Task: among 15 crystals of space group Cm, find one with a formation energy of −0.4200 eV/atom, within 0.0600 eV/atom. The formation energy is calculated one candidate at a time with LDA in SIESTA 5.4.2. Candidates and their mean nearest-neighbour distance, from earlier calculations:

| candidate | mean nearest-neighbour distance (Å) |
|---|---|
| MoPbSe2S2 | 2.51 |
| Y3Sc2In3N8 | 2.29 |
| MgGe2SnN4 | 1.91 |
| ScAl2GaN4 | 1.91 |
| Ga2PN | 2.05 |
| Ga6Sb2As3P | 2.56 |
| Ga4InSb5 | 2.65 |
| TaNbWMoAs8 | 2.57 |
| Mg3HgO4 | 1.99 |
| Bi3Sb3Te6SeS2 | 2.96 |
| Mg2Zn3CdTe2Se4 | 2.49 |
| AlInSe2 | 2.48 |
| Zn3Cd3Te5S | 2.58 |
| Al2PN | 2.01 |
| NbW2CN2 | 2.16 |

For crystals of space group Cm, a larger mean nearest-neighbour distance has mostly come with a higher formation energy in earlier results, and the choice uses this. NbW2CN2 comes first, with a formation energy of −0.9979 eV/atom. To bring the value up, the next candidate has a larger mean nearest-neighbour distance: AlInSe2 (2.48 Å). It returns −0.6350 eV/atom. Linear estimate from the last two results: a mean nearest-neighbour distance near 2.67 Å. Of the remaining candidates, Ga4InSb5, at 2.65 Å, comes nearest. Result: −0.1114 eV/atom. A straight line through the last two results puts the target at a mean nearest-neighbour distance of about 2.55 Å. Closest among those left is Ga6Sb2As3P (2.56 Å), which gives −0.0155 eV/atom. Against the tendency, Ga6Sb2As3P landed further from the target. Clearly mean nearest-neighbour distance alone does not decide. To bring the value down, the next candidate has a smaller mean nearest-neighbour distance: Mg2Zn3CdTe2Se4 (2.49 Å). It returns −0.6670 eV/atom. Joining the last two results by a straight line points to a mean nearest-neighbour distance of roughly 2.52 Å. MoPbSe2S2 lies nearest with 2.51 Å and yields −0.3955 eV/atom. The search ends here, after six runs. This crystal is the one sought.